Which isotropic strain gives BaTiO3 (P4mm) a volume per atom of 14.5 Å³, within 0.1 Å³? Runs with r2SCAN in the unnamed plane-wave code settle it. Runs are possible only at the following settings: -2.12, -0.31, 0 and +3.88 %.

The first run, at 0 %, gives 13.0 Å³. The current value is too low. It is known that a stretched lattice has more volume per atom. This points to +3.88 %, and the run there gives 14.6 Å³. That result is close enough to 14.5 Å³. The search stops after two runs. By interpolation, 14.5 Å³ itself corresponds to about +3.638 %.